The task: find one of 11 crystals of space group P-62m that contain nitrogen whose formation energy is -1.437 eV/atom, within 0.030 eV/atom. We calculate candidates one by one with PBEsol in Quantum ESPRESSO 7.5. We already know the volume per atom of every candidate from earlier calculations. Here they are.

| candidate | volume per atom (Å³) |
|---|---|
| TaW2N3 | 10.2 |
| Ti2Ta4C3N3 | 10.7 |
| Sr2H3NO6 | 11.0 |
| Ta5NbN6 | 11.2 |
| TaN | 11.2 |
| Ta2WN3 | 11.1 |
| HfTa5N6 | 11.4 |
| NbV2N3 | 9.9 |
| Ta4Nb2C3N3 | 10.9 |
| Ta4V2C3N3 | 10.2 |
| Ta2RuN3 | 10.9 |

We draw on earlier results for crystals of space group P-62m that contain nitrogen. In these, a larger volume per atom mostly means a lower formation energy. That steers the choice.

Ta4Nb2C3N3 goes first. It gives -0.842 eV/atom.

This is too high. So we pick a crystal with a larger volume per atom: HfTa5N6, with 11.4 Å³. It gives -1.433 eV/atom.

So this crystal is the one we want. The search ends.